# Finding a crystal with a wanted mean nearest-neighbour distance among crystals of two elements

The question here is which of 12 crystals of two elements has a mean nearest-neighbour distance of 3.00 Å, within 0.02 Å. We calculate the mean nearest-neighbour distance one candidate at a time, with optB88-vdW in VASP.

We already have the mean atomic mass of all candidates. Here it is:

| candidate | structure | mean atomic mass (u) |
|---|---|---|
| Si3Ge | P2/m | 39.22 |
| TiAl | P4/mmm | 37.42 |
| PbS | rock salt | 119.63 |
| Au3Pt | P-6m2 | 196.50 |
| Au5W3 | Im-3m | 192.05 |
| SnS | Pnma | 75.38 |
| Hf2Ag | I4/mmm | 154.95 |
| NiSe | NiAs type | 68.83 |
| HfS2 | Fd-3m | 80.87 |
| AlAs | zinc blende | 50.95 |
| Ge3Sn | P-4m2 | 84.15 |
| AlNi | R-3m | 42.84 |

The search draws on a trend seen in earlier results for crystals of two elements: a higher mean atomic mass mostly comes with a larger mean nearest-neighbour distance. The first candidate is SnS, and its mean nearest-neighbour distance comes out at 2.66 Å. Since we fell short, the next choice is Hf2Ag, with a higher mean atomic mass of 154.95 u. Its result is 3.01 Å. The result lies within the tolerance, which makes this crystal the answer.